## Finding the thickness of a film with (100) faces at which AlAgHg2S4 (I-42m) reached a chosen minimum direct gap

In this example we wanted to know at which thickness of a film with (100) faces the minimum direct gap of AlAgHg2S4 (I-42m) reached 1.6 eV, within 0.1 eV. We answered this with PBEsol calculations in the unnamed plane-wave code. We restricted ourselves to 5.8, 8.6, 11.5 and 14.4 Å, because no calculations could be carried out at any other setting.

Our first run was at 5.8 Å. It gave 2.2 eV.

We had started at one end of the range, and the result there was already too high. Because no setting lay further out on that side, the search could only continue in the other direction. The next run used 11.5 Å and returned 1.3 eV.

The target lay between the results at 5.8 Å and 11.5 Å, so we tried 8.6 Å, which lies between them. It gave 1.6 eV.

The value lay within the tolerance, and the search was complete after three runs.